# Zn4S3O (P3m1): choosing the biaxial strain in the (0001) plane to reach a target strain normal to the plane

The question here is at which biaxial strain in the (0001) plane the strain normal to the plane of Zn4S3O (P3m1) reaches 1.50 %, within 0.10 %. We answer it with PBEsol calculations in Quantum ESPRESSO 7.5. Only the settings -2, -1, +1 and +2 % can be computed, and the search is restricted to these values.

The first run, at +2 %, gives -1.47 %. The result so far is too low, and a crystal that is stretched in a plane usually gets thinner across it. On that basis the search continues with +1 %, which returns -0.74 %. Drawing a straight line through the last two results, we expect the target at about -2.1 %. The nearest setting we can use is -2 %, and it gives 1.48 %. Since this is within the tolerance, we stop here.